## Locating a crystal of required density among crystals of three elements

Problem: from 9 crystals of three elements, find a crystal with a density of 1.96 g/cm³ (tolerance 0.30 g/cm³). The density is computed with PBE in VASP for one candidate at a time. For all candidates the mean atomic mass is known in advance:

```
candidate,structure,mean atomic mass (u)
TaVSi2,Cmmm,72
GaAuO2,P3m1,75
Ga3Au3Sb2,Pmm2,130
LiZnC12,P6/mmm,15
LiErSe2,R-3m,83
LaTaO4,P2/c,64
Na4SeS,Amm2,34
TiSiGe,C2/c,50
Li2PdO2,Immm,30
```

Earlier results for crystals of three elements show that those with a higher mean atomic mass mostly have a higher density. This guides the choice of candidates. The first candidate is TiSiGe. Its density comes out as 5.43 g/cm³. A candidate with a lower mean atomic mass should bring the value down. The next one is LiZnC12, whose mean atomic mass is 15 u, and it gives 1.91 g/cm³. Its result lies within the tolerance, so this is the crystal that was looked for.